**Looking through crystals of space group Pmmm for the right mean nearest-neighbour distance**

The task here is to pick out, from 10 crystals of space group Pmmm, one with a mean nearest-neighbour distance of 2.7021 Å to within 0.0300 Å. The mean nearest-neighbour distance is calculated one crystal after another, using HSE06 in the unnamed plane-wave code.

Here is the known mean atomic mass for every candidate:

```json
[
  {"candidate": "VWB4", "mean atomic mass (u)": 46.3},
  {"candidate": "NiAuPd4Sn2", "mean atomic mass (u)": 114.8},
  {"candidate": "Co2Cu2AgAuSn2", "mean atomic mass (u)": 98.4},
  {"candidate": "NiAgPd4Sn2", "mean atomic mass (u)": 103.7},
  {"candidate": "NiCuPdSn", "mean atomic mass (u)": 86.8},
  {"candidate": "NiCuPd4Sn2", "mean atomic mass (u)": 98.2},
  {"candidate": "Al5Cu", "mean atomic mass (u)": 33.1},
  {"candidate": "Al5Ru", "mean atomic mass (u)": 39.3},
  {"candidate": "NiCuO2", "mean atomic mass (u)": 38.6},
  {"candidate": "VPdPt", "mean atomic mass (u)": 117.5}
]
```

Guide for the choice: in earlier results for crystals of space group Pmmm, those with a higher mean atomic mass mostly also have a larger mean nearest-neighbour distance.

First candidate: NiAuPd4Sn2. Its mean nearest-neighbour distance comes out at 2.7799 Å.

That's too high, so next is a crystal with a lower mean atomic mass: NiAgPd4Sn2, at 103.7 u. It gives 2.7756 Å.

Too high. Going to a lower mean atomic mass, I picked NiCuPd4Sn2 (98.2 u), which gives 2.7005 Å.

That is the one. Finished after three runs.